For NiSi2 (fluorite), we look for the pressure at which the change in volume per atom comes to -2.3 %, within 0.2 %. Each run is a calculation with PET-OMAD-S in UPET 0.3.1. Calculations are available only at the following settings: 2, 4, 6 and 8 GPa.

A first run at 6 GPa yields -3.5 %. This is too low, and a single run does not show which way to go. So a second run is made at 2 GPa. It gives -1.3 %. Taking the last two runs and joining them with a straight line, we expect the target at roughly 3.8 GPa. The closest available setting, 4 GPa, gives -2.4 %. This is within the tolerance of the target, so the search ends here.